# Finding a given minimum direct gap among crystals that contain lanthanum

To find which of 13 crystals that contain lanthanum comes within 0.100 eV of a minimum direct gap of 4.067 eV, I ran PBEsol in VASP for one candidate at a time.

Earlier calculations already give the formation energy of every candidate. They are listed below.

```json
[
  {"candidate": "Ba2LaPO6 (Fm-3m)", "formation energy (eV/atom)": -2.8615},
  {"candidate": "La2MgSiO6 (R-3)", "formation energy (eV/atom)": -3.3058},
  {"candidate": "LaYSi2O7 (C2)", "formation energy (eV/atom)": -3.3083},
  {"candidate": "La2MgGeO6 (R-3)", "formation energy (eV/atom)": -2.9841},
  {"candidate": "LaAgSe2 (P2_12_12_1)", "formation energy (eV/atom)": -1.2408},
  {"candidate": "KLaZr2O6 (P4/mmm)", "formation energy (eV/atom)": -3.3013},
  {"candidate": "Ba2LaVO6 (I4/m)", "formation energy (eV/atom)": -2.9272},
  {"candidate": "LaCuC2O6 (R-3)", "formation energy (eV/atom)": -1.8055},
  {"candidate": "CaLa2SnO6 (P2_1/c)", "formation energy (eV/atom)": -2.9696},
  {"candidate": "NaLaO2 (I4_1/amd)", "formation energy (eV/atom)": -2.7472},
  {"candidate": "LaCO (C2/m)", "formation energy (eV/atom)": -1.9321},
  {"candidate": "LaPO4 (I4_1/amd)", "formation energy (eV/atom)": -3.1193},
  {"candidate": "CaLaTiAlO6 (F-43m)", "formation energy (eV/atom)": -3.3372}
]
```

Among crystals that contain lanthanum, a higher formation energy has mostly gone with a smaller minimum direct gap in earlier results. That guided the choice here.

1. First candidate: CaLa2SnO6, giving 4.327 eV.
2. That is too high, so the next candidate has a higher formation energy: Ba2LaPO6, at −2.8615 eV/atom. It gives 4.127 eV.

This is the crystal in question. The search is finished after two runs.